Among 16 crystals of space group Cm, a band gap of 0.48 eV (tolerance 0.10 eV) is sought. Each candidate is calculated in turn with PBE using GPAW with local orbitals. Before these calculations, all structures were relaxed with PBEsol.

The table below lists the mean atomic mass already known for each candidate.

| candidate | mean atomic mass (u) |
|---|---|
| AlGa3O6 | 33 |
| Ge2Sb2Te3Se2 | 103 |
| Ga3AsP2 | 58 |
| ZrHfTi2Si8 | 49 |
| Si11Sn | 36 |
| Mg4TeSe3 | 58 |
| Al3Ga2As2P3 | 46 |
| ScGa2InO6 | 40 |
| Sc2Ge2Te3Se2 | 86 |
| Al3GaO6 | 25 |
| Ga4Sb3P | 84 |
| MgZn5O6 | 37 |
| In4Sb3P | 107 |
| Al4Sb3P | 63 |
| TaCu3As2I2 | 97 |
| Zn4TeSe3 | 78 |

The choice follows a trend seen in earlier results for crystals of space group Cm: where the mean atomic mass is higher, the band gap is mostly smaller. Starting with Mg4TeSe3 gives a band gap of 1.97 eV. The result exceeds the target. Next is a crystal with a higher mean atomic mass, TaCu3As2I2 (97 u), which gives 0.00 eV. A linear estimate from the last two results gives a mean atomic mass of about 87 u. The closest remaining candidate is Sc2Ge2Te3Se2 (86 u), which yields 0.53 eV. This crystal meets the criterion, so no further candidates are checked.